# Thickness of a film with (001) faces required for a given net spin moment per atom in Co2Pd (Immm)

The thickness of a film with (001) faces at which Co2Pd (Immm) attains a net spin moment per atom of 1.31 μB, within 0.01 μB, is sought through calculations with PBEsol in VASP. Results are available solely for 4, 7.9, 11.9 and 15.8 Å.

The search starts at 11.9 Å, with 1.33 μB. As the value is too high and the trend unknown, a second run at 15.8 Å yields 1.31 μB. As this lies within the tolerance, no further runs are needed. The search took two runs.